Biaxial strain in the (110) plane as a control on the strain normal to the plane of Rh (fcc)

The aim here is to find the biaxial strain in the (110) plane at which Rh (fcc) attains a strain normal to the plane of 1.410 %, to within 0.100 %. The strain normal to the plane is computed with r2SCAN in the unnamed plane-wave code. No settings other than -2, -1, +1 and +2 % were considered in the runs.

Starting at +1 %, the result is −0.558 %.

The current value is too low, and the physics offers a clear guide here: a crystal that is stretched in a plane usually gets thinner across it. Following this, the search turns to −2 %, where the value is 1.370 %.

The value falls within the tolerance, and the search stops here, having used two runs.